Here we look for a crystal among 13 crystals that contain indium with a band gap of 0.84 eV, within 0.06 eV, calculating the band gap with optB86b-vdW in VASP candidate by candidate. The crystal structures were relaxed with PBEsol before these calculations. The table below gives the known mean atomic mass for each candidate.

```
candidate    structure  mean atomic mass (u)
ScIn3C3       P6_3/mmc                  60.8
Al2InP3           P3m1                  43.6
Al2GaInP4          R3m                  45.3
Al2GaInN4          R3m                  36.8
GaInTeSe          P4mm                  97.8
Al2GaInN4         P3m1                  36.8
Ga2In4As3P3         Cm                  76.4
Al2InSb3          P3m1                  89.0
Ga5InN6           P3m1                  45.6
Al2InAs3          P3m1                  65.6
AlGa3In2P6          Cm                  54.3
GaInSbN           P3m1                  80.1
V2InTlO6            R3                  51.7
```

Earlier results for crystals that contain indium show that those with a higher mean atomic mass mostly have a smaller band gap, which helps guide the choice.

Starting with ScIn3C3, the calculation gives 0.43 eV. To bring the value up, a crystal with a lower mean atomic mass is needed. Ga5InN6, with a mean atomic mass of 45.6 u, gives 0.84 eV. This is the crystal that was being looked for, so the search ends here.